Tuning the minimum direct gap of BaTiO3 (Amm2) by pressure

We want the pressure that brings the minimum direct gap of BaTiO3 (Amm2) to 3.62 eV, give or take 0.04 eV. Calculations with G0W0@PBE, run in ABINIT 10.8.3, are used to find it. The geometries used here come from an earlier relaxation with PBEsol. The set-up allows 0, 2.5, 5 and 10 GPa only, so any answer has to come from one of these.

First run at 0 GPa: 3.94 eV. As the opening run used the end-most setting and the result was too high, the search can only go one way from here. 5 GPa gave 3.55 eV. Since the results at 0 GPa and 5 GPa bracket the target, we try 2.5 GPa, which lies between them, and get 3.74 eV. Neither 2.5 GPa nor 5 GPa is close enough, although 3.62 eV lies between their results and no setting exists in between. The nearer of the two is 5 GPa, at 3.55 eV. A linear estimate gives roughly 4.1 GPa for the target.

Table of runs below, listed in the order they were carried out.

\begin{tabular}{lr}
\hline
pressure (GPa) & minimum direct gap (eV) \\
\hline
0 & 3.94 \\
5 & 3.55 \\
2.5 & 3.74 \\
\hline
\end{tabular}